For CdS (zinc blende), which biaxial strain in the (111) plane brings the density to 4.784 g/cm³, within 0.008 g/cm³? Each trial is a PET-MAD-S 1.6 calculation in UPET. The available settings are -2.25, -1.5, -0.75 and 0 %. There are no runs at any other setting.

First run, at −0.75 %: 4.767 g/cm³. Current value: too low. The physics says that stretching a crystal usually lowers its density, so the next setting is −2.25 %, and it yields 4.846 g/cm³. The target lies between the results at −2.25 % and −0.75 %, so next is −1.5 %, between the two. It gives 4.805 g/cm³. So the target of 4.784 g/cm³ is bracketed by the neighbours −1.5 % and −0.75 %, yet both fall outside the tolerance. That ends the search with no setting found. −0.75 % is closest, giving 4.767 g/cm³. On a straight line between the two, the target would sit at about −1.09 %.